## Finding a crystal with a given minimum direct gap among crystals that contain silicon

We are looking for a minimum direct gap of 4.8 eV, within 0.2 eV, among 12 crystals that contain silicon. The minimum direct gap is calculated for one crystal at a time, with TPSS in VASP 6.6.1. Keep in mind that the geometries come from an earlier relaxation with PBE.

For every candidate the mean atomic mass is already known. Here it is:

| candidate | structure | mean atomic mass (u) |
|---|---|---|
| Hf2Si3C5 | P3m1 | 50 |
| Y2SiGeO7 | Pm | 36 |
| ZrSiO4 | P-4m2 | 31 |
| Si3N4 | P31c | 20 |
| Y2Si2O7 | C2/m | 31 |
| TiSiC2 | P6_3mc | 25 |
| SiGe5 | Imm2 | 65 |
| TiSiC2 | R3m | 25 |
| Si3Ge | P3m1 | 39 |
| MgSiN2 | Pna2_1 | 20 |
| SiC | zinc blende | 20 |
| SnSiO4 | F-43m | 35 |

For crystals that contain silicon, earlier results show the mean atomic mass and the minimum direct gap mostly moving in opposite directions, so a higher mean atomic mass suggests a smaller minimum direct gap. That guides our choice.

The first candidate is Hf2Si3C5. Its minimum direct gap comes out as 1.1 eV. This is too low, so a crystal with a lower mean atomic mass is chosen next: TiSiC2 (R3m), with a mean atomic mass of 25 u. It gives 1.4 eV. Since the result is too low, Si3N4 comes next. Its mean atomic mass of 20 u is lower. The calculation gives 4.8 eV. This crystal meets the target, and we have found it after three runs.